# Which of the crystals that contain oxygen has the wanted mean nearest-neighbour distance?

The question is which of 11 crystals that contain oxygen has a mean nearest-neighbour distance of 2.0884 Å, within 0.0090 Å. It is answered by calculating the mean nearest-neighbour distance of the candidates one by one, with LDA in SIESTA 5.4.2.

The table below gives the known mean atomic mass of all candidates.

```
candidate	mean atomic mass (u)
NaNb2HO6 (R3)	30.58
TaSn2SbO6 (Pmm2)	63.61
AgSbO3 (P4/mbm)	55.53
SrCd3O4 (Pm-3m)	61.11
Nb2O5 (Pmm2)	37.97
MgZn2O3 (I4/mmm)	33.84
KLi3Nb4O12 (R3)	31.18
CdAl2O4 (spinel)	32.91
SrTiO3 (P4mm)	36.70
Sr2ZrSnO6 (C2/m)	48.12
MgGeO2 (Cm)	32.23
```

Among crystals that contain oxygen, a higher mean atomic mass has mostly been found together with a larger mean nearest-neighbour distance in earlier results. The search is guided by this rule.

First, NaNb2HO6 is calculated, and a value of 1.7625 Å is found. This result is too low, so a crystal with a higher mean atomic mass is chosen next: AgSbO3, whose mean atomic mass is 55.53 u. It gives 2.0938 Å. This result lies within the tolerance, and the search among the crystals is stopped here after two runs.